At what biaxial strain in its plane does NbWS4 (single layer) have a mean nearest-neighbour distance of 2.422 Å, within 0.001 Å? This is determined by calculation, using r2SCAN in the unnamed plane-wave code. Calculations can only be run at the following settings: 0, +0.8, +1.6 and +2.4 %.

We began at +0.8 %, which gives 2.428 Å. It is known that stretching a crystal usually moves its atoms apart. As the present value is too high, the next run uses 0 %, which returns 2.422 Å. The result is within tolerance of the target of 2.422 Å, and the search closes here.